Finding the strain along [1-100] under uniaxial stress that gives Zr2Ti3N5 (R-3m) its target uniaxial stress

We want the strain along [1-100] under uniaxial stress at which the uniaxial stress of Zr2Ti3N5 (R-3m) comes to 5.9 GPa, give or take 0.6 GPa. Calculations with PET-OMat-S in UPET 0.3.1 should tell us. The settings available for runs are -2, -1, +1 and +2 %, and only those.

At -1 %, the first result is -3.2 GPa.

So far the result is too low. We know that more stretching needs more tensile stress, so that points to +2 % as the next setting. It gives 6.3 GPa.

That is inside the tolerance, so the search stops here after two runs.

Interpolated between runs, the setting for exactly 5.9 GPa comes to about +1.87 %.